Search for a target ionisation energy among films with (100) faces

Which of 10 films with (100) faces has an ionisation energy of 5.61 eV, to within 0.08 eV? The ionisation energy is obtained candidate by candidate from PBEsol+D3(BJ) calculations in SIESTA 5.4.2. The mean nearest-neighbour distance of every candidate is known from earlier calculations and is given in the following table.

```
candidate         crystal structure                    film  mean nearest-neighbour distance (Å)
LaGaO3(100)                       –   8 Å, O at the surface                                2.030
Si3GeO8(100)                   Cmmm                   9.1 Å                                1.753
ZnHgF4(100)                    Cmmm                   3.5 Å                                2.108
La3Ga3Se2O7(100)                  –  8 Å, Se at the surface                                2.109
ZnCdO2(100)                  Pmn2_1                   6.8 Å                                1.983
In2PBr(100)                  Pmn2_1                   8.3 Å                                2.613
La3Ga3S2O7(100)                   –   8 Å, S at the surface                                2.090
ZnO(100)                   P4_2/mnm                  11.0 Å                                1.903
AlIn2Sb3(100)                 I-4m2                   6.9 Å                                2.753
Zn3SeS2(100)                   Imm2                   9.6 Å                                2.314
```

Earlier calculations on films with (100) faces indicate that mean nearest-neighbour distance and ionisation energy mostly move in opposite directions: a larger mean nearest-neighbour distance usually accompanies a lower ionisation energy. The candidates are chosen accordingly.

The initial calculation, for ZnHgF4(100), yields 6.64 eV. A result above the target calls for a crystal with a larger mean nearest-neighbour distance. The next candidate, In2PBr(100) (2.613 Å), gives 4.73 eV. Joining the two latest results by a straight line gives a mean nearest-neighbour distance of roughly 2.380 Å for the target. Among those left, Zn3SeS2(100) (2.314 Å) is nearest, and its result is 6.02 eV. The search ended without a match. The results so far and the rule that guided the search place the wanted crystal at a mean nearest-neighbour distance between 2.314 Å and 2.613 Å, but none of the untried candidates lies in that range. The closest result was that of Zn3SeS2(100), at 6.02 eV.